The task is to find which of 12 crystals of space group Cmmm that contain aluminium has a mean nearest-neighbour distance of 2.7068 Å, within 0.0300 Å. The mean nearest-neighbour distance is calculated for one candidate at a time, with MACE-MPA-0 in MACE 0.3.16. For each candidate, the mean atomic mass is known in advance, as the following table shows.

| candidate | mean atomic mass (u) |
|---|---|
| AlW7 | 164 |
| V2AlB2 | 30 |
| Cr2AlB2 | 31 |
| AlFeCo2 | 50 |
| Al2CoCuRu2 | 63 |
| La2YAl3O9 | 39 |
| ZrAlInNi2 | 70 |
| Sc4AlInN6 | 34 |
| Al5CoNi4 | 43 |
| TiAl2 | 34 |
| Sc3AlN4 | 27 |
| ScTaAl2O7 | 36 |

For crystals of space group Cmmm that contain aluminium, earlier results indicate that the mean atomic mass and the mean nearest-neighbour distance mostly rise together, with a higher mean atomic mass going with a larger mean nearest-neighbour distance. We let this guide the search. For the first candidate, Cr2AlB2, the calculation gives 2.0278 Å. The value is too low. A higher mean atomic mass should help, so we take AlW7, whose mean atomic mass is 164 u, and obtain 2.7115 Å. The search is thus finished after two runs, since this crystal is the one we set out to find.